This search goes through 11 films with (311) faces, one at a time, until one shows a surface energy of 2.65 J/m² within 0.08 J/m². Method: PET-OMat-S in UPET. The candidates, with mean nearest-neighbour distance as known from earlier calculations:

| candidate | crystal structure | film | mean nearest-neighbour distance (Å) |
|---|---|---|---|
| Mg2Si(311) | antifluorite | 11.4 Å | 2.6359 |
| CoSi2(311) | fluorite | 6.4 Å | 2.2973 |
| Na2Te(311) | antifluorite | 8.7 Å | 2.9548 |
| Ni(311) | fcc | 11.5 Å | 2.4291 |
| NiAs2(311) | fluorite | 8.8 Å | 2.4287 |
| Ag(311) | fcc | 12.5 Å | 2.8819 |
| Ni3Si(311) | Cu3Au type | 4.2 Å | 2.2519 |
| V(311) | bcc | 5.0 Å | 2.3994 |
| Fe3Pt(311) | Cu3Au type | 6.6 Å | 2.5229 |
| LiAl3(311) | Cu3Au type | 12.1 Å | 2.7743 |
| Be2B(311) | antifluorite | 11.0 Å | 1.9204 |

In films with (311) faces, mean nearest-neighbour distance is a useful guide, since earlier results mostly pair a larger mean nearest-neighbour distance with a lower surface energy.

Starting with Fe3Pt(311): 2.21 J/m².

That is below the target, so the next candidate should have a smaller mean nearest-neighbour distance: V(311), whose mean nearest-neighbour distance is 2.3994 Å. It gives 2.66 J/m².

Close enough to 2.65 J/m², so this crystal is the one looked for.